We want the strain along [110] under uniaxial stress at which Na2TaNbO6 (P4/mmm) has a volume per atom of 12.86 Å³. A tolerance of 0.01 Å³ is allowed. The runs use PET-OMat-S in UPET. The setting is limited to a fixed set. It can take 0, +1.2, +2.4 and +3.6 %, and nothing in between.

We start at 0 %. The result is 12.73 Å³. So far the value is too low. Physics helps here: stretching a crystal usually gives it more volume. The next run therefore uses +1.2 % and gives 12.80 Å³. From the last two runs, a linear estimate gives about +2.2 %. The closest setting we can use is +2.4 %. This gives 12.86 Å³. This is within the tolerance. The search ends after three runs.

The table lists all runs described above, in the order they were made.

| strain (%) | volume per atom (Å³) |
|---|---|
| 0 | 12.73 |
| 1.2 | 12.80 |
| 2.4 | 12.86 |